## Determination of the strain along [11-20] under uniaxial stress at which Ti4AlN3 (P6_3/mmc) attains a specified density

Calculations with PBE in VASP are used to establish the strain along [11-20] under uniaxial stress that gives Ti4AlN3 (P6_3/mmc) a density of 4.759 g/cm³, to within 0.006 g/cm³. Calculations are available only at the settings -2.4, -1.2, 0, +1.2 and +2.4 %.

The initial run is carried out at 0 % and gives 4.745 g/cm³. Because stretching a crystal usually lowers its density, a value that is too low indicates on which side the search should continue. Accordingly, −1.2 % is tried next, and 4.777 g/cm³ is obtained. Although the target of 4.759 g/cm³ lies between the results for the adjacent settings −1.2 % and 0 %, both results are outside the tolerance, and the search is closed without a match. The closest value, 4.745 g/cm³, is obtained at 0 %. Interpolating linearly between the two results gives about −0.5 % for the target.